Search over share of La replaced by Y for a chosen lattice parameter c of La3TaO7 (Cmcm)

At what share of La replaced by Y does the lattice parameter c of La3TaO7 (Cmcm) come to 7.592 Å within 0.010 Å? I determined this with MACE-MPA-0 calculations in MACE. The available runs cover 0, 16.7, 66.7, 83.3 and 100 % and nothing in between.

I start at 100 % and get 7.533 Å. My first run used a setting at one end of the available range, and the value came out too low. That left only the settings on one side. I ran 66.7 % next, and it gave 7.656 Å.

A straight line through the last two runs reaches the target at about 84 %. The nearest setting available is 83.3 %, which gives 7.596 Å. That is within the tolerance, so I ended the search here after three runs.

Below is the full set of runs mentioned above, from first to last.

| share replaced (%) | c (Å) |
|---|---|
| 100 | 7.533 |
| 66.7 | 7.656 |
| 83.3 | 7.596 |